### Which biaxial strain in the (001) plane gives ZnIn2Te4 (I-4) the mean nearest-neighbour distance we want?

The task is to find the biaxial strain in the (001) plane at which ZnIn2Te4 (I-4) has a mean nearest-neighbour distance of 2.739 Å, within 0.001 Å, using PBE calculations in VASP. Not every setting is open to calculation. Runs can be carried out at -1.6, -0.8, 0, +0.8 and +1.6 % only.

At +0.8 %, the starting point, the result is 2.747 Å. The result so far is too high, and physics points the way: stretching a crystal usually moves its atoms apart. Moving accordingly to -0.8 % gives 2.737 Å.

One result at -0.8 % is on one side of the target, one at +0.8 % on the other. A run at 0 % in between gives 2.742 Å. No available setting hits the target. Between the neighbouring settings -0.8 % and 0 %, the results bracket 2.739 Å without either being close enough. Of the pair, -0.8 % comes nearest, at 2.737 Å. Drawing a straight line between the two results suggests the target would be met at about -0.48 %.